Which of 12 crystals that contain silicon has a formation energy of -0.1390 eV/atom, within 0.0300 eV/atom? We calculate the formation energy for one candidate at a time with LDA in SIESTA.

Each candidate's volume per atom has been calculated before, and the values are gathered here.

```
candidate	volume per atom (Å³)
HfV3Si4 (Pm)	13.6
CoPdSi2 (P2_1/m)	12.7
Co4Si3Ge (R3)	10.6
MgZn7Si4 (P-43m)	16.3
ZnSiSb2 (P3m1)	27.2
Mg4SiGeO8 (P3m1)	10.5
TiNi2PdSi4 (Pm)	13.0
NbVSiC (R3m)	12.5
Ni2Ir2SiGe3 (Pm)	14.0
Ni2PdPtSi4 (Pm)	13.0
OsSi (CsCl type)	12.5
HfSi3Ge2C2 (P3m1)	14.7
```

The choice is guided by earlier results for crystals that contain silicon: those whose volume per atom is larger mostly have a formation energy that is higher.

Our first calculation, for HfV3Si4, yields -0.5291 eV/atom. Since the result is below the target, the next candidate should have a larger volume per atom. We pick MgZn7Si4 (16.3 Å³), which gives 0.1692 eV/atom. The last two results, joined by a straight line, suggest a volume per atom of about 15.1 Å³. The closest remaining match is HfSi3Ge2C2, with 14.7 Å³, giving 0.1213 eV/atom. Too high, so a smaller volume per atom is called for. The next choice is Ni2Ir2SiGe3, at 14.0 Å³, and it yields -0.3995 eV/atom. Where does this leave the search? Judging by the results and the rule used to choose candidates, the wanted volume per atom lies between 14.0 Å³ and 14.7 Å³. None of the remaining candidates sits in that window, so the search ends after four runs. The best we found was 0.1213 eV/atom for HfSi3Ge2C2.